Among 12 crystals of space group I-4m2, I wanted one with a minimum direct gap of 0.705 eV, to within 0.100 eV. The minimum direct gap was calculated with r2SCAN in VASP 6.6.1 for one candidate at a time. All structures come from an earlier relaxation with PBEsol.

I had the mean atomic mass for every candidate beforehand. Here it is:

| candidate | mean atomic mass (u) |
|---|---|
| SnSiO4 | 35 |
| LaV2BiO8 | 48 |
| YNbSi2O8 | 30 |
| Al2BP3 | 26 |
| In5As2P3 | 82 |
| Al3Sb2P | 59 |
| ScNbSi2O8 | 27 |
| Al2InB5N8 | 21 |
| GaIn2As3 | 87 |
| AlIn2As3 | 80 |
| LaNbSi2O8 | 35 |
| ZrHfSi2Se8 | 80 |

I chose the next candidate using a trend from earlier results for crystals of space group I-4m2: where the mean atomic mass is higher, the minimum direct gap is mostly smaller. I began with Al2InB5N8 and got 3.588 eV. To bring the value down I chose AlIn2As3, with a higher mean atomic mass (80 u). It gives 0.823 eV. By a straight line through the two latest results, the target lies near a mean atomic mass of 83 u. So next is In5As2P3, at 82 u: 0.685 eV. This crystal is the match, and the search is finished after three runs.